Screening crystals with the fluorite structure by lattice parameter a

Task: among 12 crystals with the fluorite structure, find one with a lattice parameter a of 4.8191 Å, within 0.1000 Å. I compute one candidate at a time, using PBE in VASP 6.6.1.

Each candidate with its known mean atomic mass:

<table>
<tr><th>candidate</th><th>mean atomic mass (u)</th></tr>
<tr><td>TiH2</td><td>16.63</td></tr>
<tr><td>IrO2</td><td>74.74</td></tr>
<tr><td>GeO2</td><td>34.88</td></tr>
<tr><td>FeCu2</td><td>60.98</td></tr>
<tr><td>SnO2</td><td>50.24</td></tr>
<tr><td>CaF2</td><td>26.02</td></tr>
<tr><td>BaI2</td><td>130.38</td></tr>
<tr><td>ScH2</td><td>15.66</td></tr>
<tr><td>SiO2</td><td>20.03</td></tr>
<tr><td>AuBi2</td><td>204.98</td></tr>
<tr><td>ZrS2</td><td>51.78</td></tr>
<tr><td>ZrO2</td><td>41.07</td></tr>
</table>

I rely on a trend seen in earlier results for crystals with the fluorite structure: a higher mean atomic mass usually means a larger lattice parameter a.

First candidate: FeCu2. Result: 5.5966 Å.

Too high. Moving to a lower mean atomic mass, the next choice is CaF2 (26.02 u), which yields 5.5158 Å.

The result is above the target, so the next pick has a lower mean atomic mass. That is ScH2, with 15.66 u, and it gives 4.7781 Å.

So this is the one, and I stop here.